# Screening crystals that contain tin for a target minimum direct gap

The question was which of 9 crystals that contain tin had a minimum direct gap of 1.21 eV, within 0.09 eV. The minimum direct gap was calculated for one candidate at a time with PBE+D3(BJ) in SIESTA. Below, the already known mean atomic mass is listed for every candidate.

```
candidate,mean atomic mass (u)
ZnSnN2 (R-3m),53
ZnSn3O4 (Pmm2),61
Sn3Se2S4 (Cm),71
CdSnO3 (R-3),56
SnO2 (P4_2/mnm),50
SrLi2SnS4 (I-42m),44
Li2SnF6 (P-31m),27
SnF4 (I4/mmm),39
SnSe2 (P6_3mc),92
```

Among crystals that contain tin, a higher mean atomic mass had mostly gone with a smaller minimum direct gap in earlier results. The choice was guided by this.

For the first candidate, SnF4, the result was 2.78 eV.

A candidate with a higher mean atomic mass was needed because the result was too high. ZnSn3O4, with 61 u, gave 1.74 eV.

From the last two results, a straight line gave a mean atomic mass of about 72 u for the target. Sn3Se2S4, at 71 u, was the nearest remaining crystal and gave 1.09 eV.

After three runs, the search ended without a match. The results so far and the rule that guided the search placed the mean atomic mass of the wanted crystal between 61 u and 71 u, but none of the untried candidates fell in that range. The closest result was that of Sn3Se2S4, at 1.09 eV.